This part of the data set asks at which biaxial strain in the (001) plane the strain normal to the plane of Fe3CoNi4Pd4 (Pmm2) reaches −2.468 %, within 0.200 %. The answer comes from calculations with EAM in LAMMPS 22 Jul 2025. The data set contains runs for -1.6, -0.8, +0.8 and +1.6 %, and for no other settings.

The first run, at +0.8 %, gives −1.153 %. The value so far is too high. Since a crystal that is stretched in a plane usually gets thinner across it, the next run uses +1.6 %, which gives −2.353 %. This is within the tolerance, and the search ends after two runs.